# Searching crystals of space group P-6m2 for a target mean nearest-neighbour distance

Goal of this workflow: among 13 crystals of space group P-6m2, find one whose mean nearest-neighbour distance is within 0.020 Å of 2.440 Å. The candidates are calculated one at a time in CP2K at the LDA level. The following table gives the mean atomic mass of each candidate, known before the search starts.

```
candidate  mean atomic mass (u)
MoSbBr                    99.20
YHSe                      56.30
GaTlTeSe                 120.17
MoAsBr                    83.59
Ti4AlGaC2                 39.02
Co2GeP                    55.37
BSb                       66.28
MoPBr                     68.94
AlB3N4                    14.43
In2TeSe                  109.05
Ti2P4Se                   42.66
LaAlGe                    79.51
GaSe                      74.35
```

Earlier results for crystals of space group P-6m2 show that those with a higher mean atomic mass mostly have a larger mean nearest-neighbour distance. This guides which candidate to try next. The first candidate is LaAlGe, and its mean nearest-neighbour distance comes out at 2.716 Å. Above target. Going to a lower mean atomic mass, we calculate Co2GeP (55.37 u) and get 2.280 Å. From the last two results, a linear estimate gives a mean atomic mass of about 64.23 u. BSb, at 66.28 u, is the closest remaining candidate, and the calculation gives 2.121 Å. For BSb, the value went the wrong way despite the rule of thumb. The mean atomic mass does not tell the whole story. We need to go up, so we try GaSe, whose mean atomic mass of 74.35 u is higher. The calculation gives 2.428 Å. Since the value is within the tolerance, this is the crystal the search was meant to find.